Screening films with (010) faces for a given band gap

Among 15 films with (010) faces, which has a band gap of 0.96 eV, within 0.10 eV? To find out, we calculated the band gap of one candidate at a time with PBE in the unnamed plane-wave code.

Earlier calculations give the mean nearest-neighbour distance of every candidate. These values are collected in the table below.

| candidate | crystal structure | film | mean nearest-neighbour distance (Å) |
|---|---|---|---|
| MnCuAs(010) | Pnma | 5.5 Å | 2.43 |
| Ba3P4(010) | Fdd2 | 13.8 Å | 2.65 |
| Zr2SO3(010) | – | 10 Å, S at the surface | 2.18 |
| Ta3CN2(010) | Amm2 | 13.8 Å | 2.07 |
| ZrGeO4(010) | Cmmm | 16.9 Å | 1.96 |
| HfTiSi4(010) | Amm2 | 5.4 Å | 2.52 |
| Fe3Ni2(010) | Fmmm | 5.7 Å | 2.43 |
| TiSi(010) | Cmmm | 6.3 Å | 2.64 |
| TiO2(010) | Pbca | 9.3 Å | 1.85 |
| TaNbO5(010) | P2_1/m | 3.9 Å | 1.85 |
| Ag2S(010) | Cmcm | 11.1 Å | 2.42 |
| Fe5Co(010) | Cmmm | 6.0 Å | 2.44 |
| TaAlN2O(010) | Cc | 9.2 Å | 1.81 |
| FeNi(010) | Cmmm | 16.1 Å | 2.49 |
| GeSnO4(010) | Cmmm | 6.6 Å | 1.94 |

In earlier results for films with (010) faces, the mean nearest-neighbour distance and the band gap mostly move in opposite directions, so that a larger mean nearest-neighbour distance goes with a smaller band gap. We use this to pick candidates. A first calculation for TaAlN2O(010) gives 1.32 eV. This is too high, so the next candidate should have a larger mean nearest-neighbour distance. We chose GeSnO4(010), with a mean nearest-neighbour distance of 1.94 Å, which gives 1.26 eV. A linear estimate from the last two results places the target near a mean nearest-neighbour distance of 2.59 Å. The closest remaining candidate is TiSi(010), at 2.64 Å, which gives 0.00 eV. From the last two results, a straight line suggests a mean nearest-neighbour distance of about 2.11 Å. The nearest candidate still available is Ta3CN2(010), with 2.07 Å, and its result is 0.00 eV. Too low a value calls for a smaller mean nearest-neighbour distance. The next candidate is ZrGeO4(010), at 1.96 Å, and it gives 0.99 eV. This crystal satisfies the target of 0.96 eV, which ends the search.